One at a time, 9 sheets that contain zirconium are examined with HSE06@PBE in GPAW 26.7.0 to find a crystal whose ionisation energy comes to 9.965 eV, within 0.100 eV. Before these calculations, the structures were relaxed with a different method, r2SCAN.

Earlier calculations provide the band gap of each candidate, as listed below.

| candidate | band gap (eV) |
|---|---|
| Zr3Se2S4 | 1.97 |
| Zr3PtSeS7 | 1.55 |
| ZrI2 | 0.85 |
| ZrBr2 | 1.14 |
| ZrSn3S8 | 1.70 |
| ZrHfS4 | 2.20 |
| ZrCl2 | 1.15 |
| ZrMo2O8 | 5.09 |
| Zr2PtSe2S4 | 1.97 |

Earlier results for sheets that contain zirconium show that those with a larger band gap mostly also have a higher ionisation energy, and this guides the choice among the candidates.

For ZrBr2, the first crystal examined, the result is 4.477 eV. The result falls short of the target, and the search turns to a larger band gap. The choice is ZrMo2O8, at 5.09 eV, which yields 9.980 eV. At 9.980 eV, the value for ZrMo2O8 satisfies the requirement, after two runs in all.